# Screening crystals of space group Ibam for a chosen value of the formation energy

To find which of 9 crystals of space group Ibam reaches a formation energy of -2.03 eV/atom within 0.06 eV/atom, the candidates are calculated one by one with PBE+U in VASP. Already known for all candidates, the mean atomic mass is collected in the table below.

| candidate | mean atomic mass (u) |
|---|---|
| Gd2Rh3Si5 | 76.37 |
| Eu2Co3Ge5 | 84.39 |
| Gd2Co3Si5 | 63.17 |
| GdZr2F11 | 39.19 |
| Gd2Ir3Si5 | 103.16 |
| Gd2FeC4 | 59.77 |
| Eu2Cu2PtSi5 | 76.65 |
| Cs2Li3VO4 | 40.16 |
| Cs2Li3CoO4 | 40.96 |

As earlier results for crystals of space group Ibam show, those with a higher mean atomic mass tend to have a higher formation energy, which serves as a guide in choosing candidates. For GdZr2F11, the first candidate, the formation energy comes out as -4.21 eV/atom. Since the value is too low, a crystal with a higher mean atomic mass is chosen next. This is Eu2Cu2PtSi5, with 76.65 u, and it gives -0.48 eV/atom. Linear estimation from the last two results gives a mean atomic mass of about 61.08 u. Of the remaining crystals, Gd2FeC4, at 59.77 u, lies nearest, and it yields -0.23 eV/atom. Against the rule of thumb, Gd2FeC4 lands further from the target, which shows that mean atomic mass alone does not decide the outcome. The search goes on. Since the value is too high, a crystal with a lower mean atomic mass is chosen next. This is Cs2Li3VO4, with 40.16 u, and it gives -2.01 eV/atom. With this result inside the tolerance, the search among crystals ends after four runs.